This section determines the biaxial strain in the (100) plane for which the strain normal to the plane of TiRuO4 (P-42_1m) is 0.751 % within 0.100 %. All runs use MACE-MPA-0 in MACE. Runs are available at -1, -0.5, +0.5 and +1 % and at no intermediate or further settings.

At −1 %, the first calculation gives 1.435 %.

Because a crystal that is stretched in a plane usually gets thinner across it, a value that is too high indicates which side to search. The next setting was +0.5 %, and the result was −0.750 %.

A linear estimate from the last two results gives about −0.53 %. The closest setting that can be used is −0.5 %, and it gives 0.723 %.

This is sufficiently close to the target of 0.751 %, so the search ends after three runs.